### Search for a target density among crystals of space group Fm-3m

From a set of 14 crystals of space group Fm-3m, a crystal with a density of 6.62 g/cm³, within 0.40 g/cm³, is to be found. For this, EAM calculations in LAMMPS 22 Jul 2025 are carried out on one candidate after another. The following table lists the candidates with their previously known mean atomic mass.

| candidate | mean atomic mass (u) |
|---|---|
| Ti3Ta | 81 |
| Ag3Pb | 133 |
| Mg7Ta | 44 |
| Au3Pd | 174 |
| AlPd7 | 96 |
| Fe3W | 88 |
| TaNi3 | 89 |
| AlFe3 | 49 |
| AlCu3 | 54 |
| CuW3 | 154 |
| Co7Pt | 76 |
| FeNi6Pt | 75 |
| TiW3 | 150 |
| Ni3Pd | 71 |

Earlier results for crystals of space group Fm-3m show that those with a higher mean atomic mass mostly have a higher density. This guides the choice of candidates. The first calculation concerns Ni3Pd. Its density comes out at 9.47 g/cm³. This is above the target, so a crystal with a lower mean atomic mass is taken next. The choice is Mg7Ta, whose mean atomic mass is 44 u, and it gives 3.33 g/cm³. A linear estimate through the last two points indicates a mean atomic mass of about 58 u for the target. The remaining candidate nearest to this is AlCu3, at 54 u, which gives 6.83 g/cm³. The result matches the target of 6.62 g/cm³ within the tolerance, so this crystal is the one sought, found after three runs.